Using PBE in the unnamed code, we calculate the volume per atom of Ti6GaPb (P-6m2) at several values of the strain along [11-20] under uniaxial stress until it reaches 17.622 Å³, within 0.006 Å³. Here the available settings are 0, +1, +2 and +3 %, and results exist for no others.

At 0 %, the first run gives a value of 17.595 Å³. The result up to now is too low. It is known that stretching a crystal usually gives it more volume, so the setting should be changed in that sense, and we therefore try +2 %, obtaining 17.666 Å³. Taking the last two runs as points on a straight line puts the target at roughly +0.8 %. Running at +1 %, as near to that as the settings allow, gives 17.622 Å³. This meets the target of 17.622 Å³ within the tolerance, which ends the search.

The following table gathers the runs from the steps above, kept in the sequence in which they were made.

| strain (%) | volume per atom (Å³) |
|---|---|
| 0 | 17.595 |
| 2 | 17.666 |
| 1 | 17.622 |